**Finding the pressure at which PdTe2 (CdI2 type) reaches a target Drude plasma energy**

I ask at which pressure the Drude plasma energy of PdTe2 (CdI2 type) reaches 6.170 eV, within 0.020 eV, and answer this with PBEsol calculations in GPAW. Calculations were feasible at 0, 1, 2 and 3 GPa and at no other setting.

I start at 1 GPa and obtain 5.948 eV. Since the result is too low and one run does not indicate the direction, I add a run at 2 GPa, which gives 6.079 eV. From a linear estimate based on the last two runs, I expect the target near 2.7 GPa. I run the closest available setting, 3 GPa, and obtain 6.172 eV. The result agrees with 6.170 eV within the tolerance, which concluded the search. In total I made three runs.